A target basal-plane Drude plasma energy among crystals of space group P4/nmm

The task is to identify which of 8 crystals of space group P4/nmm reaches a basal-plane Drude plasma energy of 5.7 eV within 0.1 eV. Calculations with r2SCAN in the unnamed code treat one candidate at a time. The volume per atom of the candidates, as obtained in earlier calculations, is summarised in the following table.

<table>
<tr><th>candidate</th><th>volume per atom (Å³)</th></tr>
<tr><td>TaPd</td><td>16.388</td></tr>
<tr><td>TiVC</td><td>11.616</td></tr>
<tr><td>TaPt</td><td>16.702</td></tr>
<tr><td>AuRh</td><td>15.669</td></tr>
<tr><td>TiVN</td><td>10.977</td></tr>
<tr><td>TaNi</td><td>14.253</td></tr>
<tr><td>TaRh</td><td>16.026</td></tr>
<tr><td>TiVAs</td><td>15.962</td></tr>
</table>

Among crystals of space group P4/nmm, a larger volume per atom mostly goes with a higher basal-plane Drude plasma energy, according to earlier results. The search makes use of this. The calculation for TiVAs, taken first, yields 3.4 eV. The result lies below the target. The search therefore moves to TaPt, whose volume per atom is larger at 16.702 Å³, and obtains 5.7 eV. With this result the search for a crystal matching 5.7 eV is complete.